Which of 10 crystals that contain aluminium has a minimum optical phonon frequency of 159.5 cm⁻¹, within 5.0 cm⁻¹? I calculated the minimum optical phonon frequency with PET-MAD-S 1.6 in UPET 0.3.1, one candidate at a time.

The known mean atomic mass of the candidates is as follows.

\begin{tabular}{lrr}
\hline
candidate & structure & mean atomic mass (u) \\
\hline
ScAlIn4N6 & Cm & 51.27 \\
ScAl2GaS6 & R3 & 36.10 \\
LaAl3Pt & I4mm & 82.99 \\
VZn2Al & P4/mmm & 52.17 \\
AlB3P2N2 & Amm2 & 18.67 \\
LiMgAlF6 & P312 & 19.14 \\
Al3B5As8 & Cm & 45.90 \\
SrAl4 & I4/mmm & 39.11 \\
TiAl4Cu & Cmme & 36.56 \\
Al5In2As7 & I-4m2 & 63.50 \\
\hline
\end{tabular}

For crystals that contain aluminium, earlier results indicate that a higher mean atomic mass mostly goes with a smaller value of minimum optical phonon frequency, and I chose the candidates with this in mind.

My first calculation was for ScAl2GaS6. The result is 99.8 cm⁻¹.

That is too low, so I turned next to a crystal with a lower mean atomic mass: AlB3P2N2, whose mean atomic mass is 18.67 u. It gives 216.6 cm⁻¹.

That is too high, so I turned next to a crystal with a higher mean atomic mass: LiMgAlF6, whose mean atomic mass is 19.14 u. It gives 191.4 cm⁻¹.

After three runs, the search ends without a match. From the results so far and the rule that guided the search, I expected the wanted crystal to have a mean atomic mass between 19.14 u and 36.10 u, but none of the untried candidates falls in that range. The closest result was that of LiMgAlF6, at 191.4 cm⁻¹.